Matching a prescribed mean nearest-neighbour distance within a set of crystals that contain iron

The aim is a mean nearest-neighbour distance of 2.4317 Å (within 0.0200 Å) among 10 crystals that contain iron. LDA calculations in the unnamed code treat one candidate at a time.

Each candidate's mean atomic mass, available beforehand, is tabulated below.

```
candidate	structure	mean atomic mass (u)
Ti4Fe8Sn3C	Pm-3m	62.90
FeCoPd2B4	Pm	46.36
FeRuTe4	P2/m	111.22
Fe2Ni5PdPt4	Pmm2	107.66
RbVFeO6	Imma	32.03
Ti4Fe8SnC3	Pm-3m	49.56
MnFe3NiPt	P3m1	79.37
YFe2CoH6	Amm2	26.56
ZnFeTe2	R3m	94.11
BaFeO3	cubic perovskite	48.23
```

For crystals that contain iron, earlier results show that a higher mean atomic mass mostly goes with a larger mean nearest-neighbour distance. This trend guides the choice of the next candidate.

1. We begin with Ti4Fe8SnC3, obtaining 2.3159 Å.
2. A higher mean atomic mass is needed, and Ti4Fe8Sn3C (62.90 u) is calculated next, returning 2.4193 Å.

The result matches the target of 2.4317 Å, so this crystal is the one sought.